# A search over pressure for a chosen volume per atom of Ag4Bi (Ccce)

Calculations with r2SCAN in VASP were used to determine at which pressure the volume per atom of Ag4Bi (Ccce) came to 21.45 Å³, within 0.02 Å³. Runs could be performed only at 0, 0.5, 1 and 1.5 GPa.

The search began at 1 GPa, which gave 21.16 Å³. The result up to this point had been too low. As pressure lowers the volume per atom, 0 GPa lay on the side that should correct this, and it gave 21.44 Å³. Since this fell within the tolerance, the search stopped after two runs.